Among 11 crystals that contain scandium, which one reaches a volume per atom of 16.635 Å³ within 0.700 Å³? The volume per atom is calculated for a single candidate at a time, using rev-vdW-DF2 in CP2K.

The mean atomic mass needs no new calculation. The values for all candidates are these:

| candidate | mean atomic mass (u) |
|---|---|
| ScGeBiTe4 (R3m) | 119.6 |
| ScN (NiAs type) | 29.5 |
| Sc2O3 (R-3c) | 27.6 |
| Sc2GeTe3Se (R3m) | 89.2 |
| CuScO2 (P6_3/mmc) | 35.1 |
| MgSc2Se4 (spinel) | 61.4 |
| Sc3GaGe (Pm-3m) | 55.4 |
| YScN2 (P4/mmm) | 40.5 |
| Sc2GeTe2Se2 (Imm2) | 82.2 |
| ScGe2SbSe5 (P3m1) | 78.5 |
| ScCu (CsCl type) | 54.3 |

Previous results for crystals that contain scandium point to a simple trend, in which those with a higher mean atomic mass mostly also have a larger volume per atom. The choice of candidates follows this trend.

We start with CuScO2, which gives 12.904 Å³. The value is too low. ScCu has a higher mean atomic mass, namely 54.3 u, so it comes next, giving 16.946 Å³. Its value matches the target of 16.635 Å³ within the tolerance, so this is the crystal the search was meant to find.